**Determination of the strain along [110] under uniaxial stress at which AlAs (zinc blende) attains a given volume per atom**

At what strain along [110] under uniaxial stress does the volume per atom of AlAs (zinc blende) come to 22.89 Å³? A result within 0.02 Å³ is accepted, and each run is made with AM05 in Quantum ESPRESSO. The settings at which a calculation may be performed are restricted to -3.6, -2.4, -1.2 and 0 %.

The first run, at 0 %, gives 23.02 Å³. It is known that stretching a crystal usually gives it more volume. With the current value too high, the setting is therefore moved to −2.4 %, and 22.73 Å³ is obtained. A straight line through the last two runs reaches the target at about −1.1 %. The nearest available setting is −1.2 %, which gives 22.88 Å³. With 22.88 Å³ at −1.2 %, the result lies within the tolerance, and the search is ended after three runs.